We have 14 crystals of space group Cmmm. We want one with a maximum zone-centre phonon frequency without LO shift of 956.11 cm⁻¹, give or take 10.00 cm⁻¹. Each candidate is calculated in turn with rigid-ion Morse in LAMMPS.

For each candidate, earlier calculations provide the bulk modulus. These values are collected below.

| candidate | bulk modulus (GPa) |
|---|---|
| ZrSiO4 | 286.20 |
| Ba3ZrSn2O9 | 162.02 |
| Ba2SrSn3O9 | 154.23 |
| SiGe2SnO8 | 264.99 |
| SiGeO4 | 294.71 |
| ZrSnO4 | 236.41 |
| Zr3GeO8 | 265.38 |
| Ba4SrZr5O15 | 180.46 |
| ZrGeO4 | 274.65 |
| BaSr2Zr3O9 | 180.99 |
| Ba3Ti2SnO9 | 159.57 |
| Sr3ZrSn2O9 | 163.15 |
| Ba2CaSn3O9 | 155.09 |
| Sr3ZrTi2O9 | 171.43 |

Earlier results on crystals of space group Cmmm help here. Where the bulk modulus is higher, the maximum zone-centre phonon frequency without LO shift is mostly higher. The next candidate is chosen on this basis.

The search begins with Ba2CaSn3O9, which gives 786.21 cm⁻¹.

Too low. The next choice is Zr3GeO8, whose bulk modulus is higher, at 265.38 GPa. Its result is 960.82 cm⁻¹.

This is the crystal we were looking for. Its result matches the target, 956.11 cm⁻¹.